At which biaxial strain in the (0001) plane does Co2NiPd (R-3m) attain a volume per atom of 11.75 Å³, within 0.02 Å³? EAM calculations in LAMMPS 22 Jul 2025 address this. Within this study, simulations are restricted to -3, -2, -1 and 0 %.

A first calculation at 0 % returns 12.22 Å³.

Because stretching a crystal usually gives it more volume, a result that is too high points to -1 % as the next setting. This run gives 12.06 Å³.

Linear estimation from the last two points suggests about -2.9 %, so -3 % is run next, yielding 11.76 Å³.

This lies within the tolerance of the target, so the search ends after three runs.

All runs described above are listed below in the order in which they were performed.

```
strain (%)	volume per atom (Å³)
0	12.22
-1	12.06
-3	11.76
```